Question: which biaxial strain in the (10-10) plane gives Mg5ZnO6 (P31m) a band gap of 4.551 eV, within 0.008 eV? It is answered by runs with HSE06@PBE in GPAW 26.7.0. The crystal structures were relaxed beforehand with another method, r2SCAN. Results can be obtained for 0, +1, +2 and +3 %, and for no other settings.

Run one is made at 0 % and gives 4.725 eV. At the outermost setting the value was already too high. The remaining settings therefore all lie on one side, and +2 % comes next, giving 4.665 eV. Further in the same direction, at +3 %, the result is 4.556 eV. That result is close enough to the target of 4.551 eV, and the search stops after three runs.